At which strain along [100] under uniaxial stress does the band gap of Mg3ZnO4 (Cmmm) reach 3.112 eV? A deviation of 0.004 eV is allowed. The runs use PBE in VASP 6.6.1. The settings at which a calculation may be performed are restricted to 0, +0.5, +1 and +1.5 %.

Start at 0 %. The result is 3.167 eV. The first run used a setting at one end of the range. Its result was too high. Only settings on one side remain. The next run uses +0.5 %. It gives 3.140 eV. Draw a straight line through the last two results. It meets the target near +1.02 %. The closest setting is +1 %, which gives 3.113 eV. The value is close enough to the target. No further runs are needed.